### Identification among films with (11-20) faces of a crystal with a given ionisation energy

This entry records the search for a crystal, among 10 films with (11-20) faces, with an ionisation energy of 6.936 eV, within 0.060 eV. The ionisation energy is calculated with PBE0@PBE in GPAW, one candidate at a time. The structural parameters on which these values rest were obtained in an earlier relaxation with PBEsol.

The following table lists the band gap of the candidates, taken from previous calculations.

| candidate | crystal structure | film | band gap (eV) |
|---|---|---|---|
| YAlN2(11-20) | P3m1 | 3.4 Å | 3.3 |
| BaHfS3(11-20) | P3m1 | 6.7 Å | 3.7 |
| MgZnTe2(11-20) | R3m | 8.8 Å | 3.6 |
| BeCdSeS(11-20) | R3m | 5.8 Å | 3.9 |
| Al2AsP(11-20) | R3m | 11.8 Å | 2.4 |
| Si3Ge(11-20) | R3m | 7.8 Å, H-capped | 2.5 |
| Mg2PCl(11-20) | P-6m2 | 6.7 Å | 3.1 |
| Ga3AlN4(11-20) | P3m1 | 4.7 Å | 3.4 |
| LiAgCl2(11-20) | R-3m | 5.6 Å | 4.5 |
| AlP(11-20) | wurtzite | 9.7 Å | 3.3 |

For films with (11-20) faces, previous results show a tendency for the ionisation energy to be higher where the band gap is larger. This is used to guide the search.

The initial calculation, for Si3Ge(11-20), returns 5.374 eV.

This lies below the target. With its larger band gap of 3.9 eV, BeCdSeS(11-20) is calculated next and gives 6.995 eV.

With this result inside the tolerance, the crystal sought has been found after two runs.